The task is to find the biaxial strain in the (001) plane that brings the minimum direct gap of BiSbO4 (C2/c) to 2.702 eV, within 0.030 eV, with PBEsol calculations in VASP. Calculations are available only at -1, 0, +1 and +2 %.

The search starts at -1 %, which gives 2.900 eV. The first run, at the extreme end of the available settings, gives a value above the target, so only the settings on one side remain. The next is +1 %, which gives 2.625 eV.

Drawn through the last two runs, a straight line meets the target at about +0.4 %. The next run is at 0 %, the nearest setting, and gives 2.762 eV. The search ends without a match. The settings 0 % and +1 % are neighbours whose results bracket the target of 2.702 eV, though both miss the tolerance. The closest result is that of 0 %, at 2.762 eV, and a linear estimate puts the target at about +0.4 %.